**Formation energy among crystals of space group Pm that contain sulfur**

Question: which of 13 crystals of space group Pm that contain sulfur has a formation energy of -0.4416 eV/atom, within 0.0100 eV/atom? The formation energy is calculated with PBE in VASP, one candidate at a time. For each candidate the mean atomic mass is available in advance:

```
candidate      mean atomic mass (u)
GaIn2Te2S2                    88.38
Mn2ZnCdS4                     51.99
Al4Te2SeS                     59.27
Zn2Hg2TeSeS2                 100.33
Mg4TeSeS2                     45.99
In4Te2SeS                    103.19
Co2Sb2SO                      68.24
Zn8Te3Se2S3                   72.50
Ga4Te2SeS                     80.64
Zn2Pb2Se3S                   101.77
Al3Ga2InTe4S4                 69.56
Ge3SnTe2S2                    81.99
Sn2Pb2Te2SeS                 127.26
```

For crystals of space group Pm that contain sulfur, a higher mean atomic mass mostly goes with a higher formation energy. We use this to pick the next candidate.

The search begins with Ga4Te2SeS, whose formation energy is -0.3841 eV/atom. Too high. Next comes a crystal with a lower mean atomic mass, Al3Ga2InTe4S4 (69.56 u). Result: -0.4390 eV/atom. That is close enough to -0.4416 eV/atom. This crystal is the answer.